## Share of Y replaced by Zr needed to reach a target shear modulus in YB2 (P6/mmm)

The task is to find the share of Y replaced by Zr at which YB2 (P6/mmm) has a shear modulus of 159 GPa, to within 3 GPa. The calculations use PET-OMAD-S in UPET. The data set covers the settings 0, 25, 50, 75 and 100 % and no others.

The search starts at 100 %, and the value there is 201 GPa. The search began at one boundary of the settings, where the value proved too high. Moving to the only side left, it tries 75 % and finds 194 GPa.

The direction was right but the step too short. A run further on, at 50 %, gives 179 GPa. A straight line through the last two runs reaches the target at about 17 %. The nearest available setting is 25 %, which gives 159 GPa. The value is within the tolerance, which completes the search after four runs.

All runs discussed so far are collected in the following table, in the order they were made.

```
share replaced (%)  shear modulus (GPa)
100                                 201
75                                  194
50                                  179
25                                  159
```